The question here is at which biaxial strain in the (001) plane the in-plane stress of GeSnSb4Te8 (Cm) reaches -2.11 GPa, within 0.20 GPa. I answered it with PBEsol calculations in VASP. Only a fixed set of settings could be run, namely -2.4, -1.2, +1.2 and +2.4 %.

A first run at +1.2 % resulted in 0.94 GPa. The last result was too high, and because more stretching needs more tensile stress, the following run used -1.2 %. It returned -1.08 GPa.

The last two runs, joined by a straight line, point to about -2.4 %. I therefore calculated at -2.4 % and obtained -2.12 GPa. This falls within the tolerance, and the search was complete.